Here the goal is a minimum direct gap of 0.582 eV for CdSnO3 (C2/m), to within 0.007 eV, by adjusting the biaxial strain in the (001) plane. I did the calculations with LDA in GPAW 26.7.0. I can only run the calculations at -2, -1, 0, +1 and +2 %, so the answer has to come from one of those settings.

I started at 0 % and got 0.539 eV. That is too low, and one run doesn't tell me which way to go, so I made a second run at +2 %. It gives 0.421 eV. Linearly, the last two runs point to about -0.7 %. I used -1 %, the nearest available setting, which comes out at 0.570 eV. That moves toward the target but falls short, so I pushed on to -2 %. The result is 0.587 eV. That is within the tolerance, so I stopped there.

To sum up, here is each run in the sequence I carried them out:

| strain (%) | minimum direct gap (eV) |
|---|---|
| 0 | 0.539 |
| 2 | 0.421 |
| -1 | 0.570 |
| -2 | 0.587 |